**Setting biaxial strain in the (001) plane so that SrTi2PbO6 (P4/mmm) has the wanted density**

revTPSS calculations in VASP are used to find the biaxial strain in the (001) plane at which SrTi2PbO6 (P4/mmm) has a density of 6.47 g/cm³, to within 0.01 g/cm³. Runs are limited to -0.75, 0, +0.75 and +1.5 %.

Initial setting −0.75 % gives 6.67 g/cm³. The value so far is too high. Since stretching a crystal usually lowers its density, the next setting is +0.75 %, which gives 6.54 g/cm³.

The last two points put the target near +1.56 % on a straight line. Run at +1.5 %, the nearest available, gives 6.47 g/cm³. That is near enough to 6.47 g/cm³, so the search ends after three runs.